# Searching crystals of space group R3 for a wanted volume per atom

The question is which of 10 crystals of space group R3 reaches a volume per atom of 14.61 Å³ within 0.20 Å³. Each candidate gets its own SevenNet-l3i5 calculation in SevenNet 0.13.0. I already have the mean atomic mass for all candidates, as follows.

| candidate | mean atomic mass (u) |
|---|---|
| Mg2HfGeO6 | 39.6 |
| Ir8Si7Ge | 112.9 |
| MgHgGeSnO6 | 51.2 |
| TaNbAg2O6 | 58.6 |
| Co3IrSi3Ge | 65.7 |
| Y3TiO6 | 41.1 |
| AlBi3O6 | 75.0 |
| SiGeSn2O6 | 43.4 |
| Al2Ga5BiO12 | 40.2 |
| Sc4Al3GaO12 | 26.1 |

Among crystals of space group R3, a higher mean atomic mass has mostly gone with a larger volume per atom in earlier results, so I let that guide which candidate to try.

1. I start with Sc4Al3GaO12, which gives 10.50 Å³.
2. Too low, so I move to a higher mean atomic mass and pick AlBi3O6 (75.0 u). The result is 14.49 Å³.

This is the crystal I was looking for.